Tuning the density of YNbO4 (P2/c) by biaxial strain in the (001) plane

This section reports on a search for the biaxial strain in the (001) plane at which YNbO4 (P2/c) attains a density of 5.58 g/cm³, with a tolerance of 0.01 g/cm³. All runs use PBEsol in Quantum ESPRESSO. It should be noted that results can be obtained only at 0, +0.8, +1.6 and +2.4 %.

The initial run was made at 0 % and produced 5.66 g/cm³. The value obtained so far is too high. Since stretching a crystal usually lowers its density, the next run was made at +0.8 %, which gives 5.60 g/cm³. The direction of the last step was correct, but its size was not sufficient. Proceeding further to +1.6 % gave 5.54 g/cm³. No setting meets the tolerance. The neighbouring settings +0.8 % and +1.6 % give results on either side of the target of 5.58 g/cm³, but neither lies close enough to it. The closer of the two is +0.8 %, at 5.60 g/cm³. Linear interpolation between the two results places the target at approximately +1.07 %.